## Pressure and the volume per atom of LiInO (C2/m)

We seek the pressure at which LiInO (C2/m) has a volume per atom of 14.98 Å³, within 0.10 Å³. The answer comes from PBE calculations in the unnamed plane-wave code. The available settings are 0, 2, 4 and 8 GPa. No others can be used.

We start at 0 GPa. The result is 16.94 Å³. A value that is too high calls for a change of setting. Since pressure lowers the volume per atom, the change went toward 2 GPa. This gave 16.30 Å³.

A straight line through the last two runs reaches the target at about 6.1 GPa. The nearest available setting is 8 GPa. It gives 14.92 Å³. This is within the tolerance, and the search ends.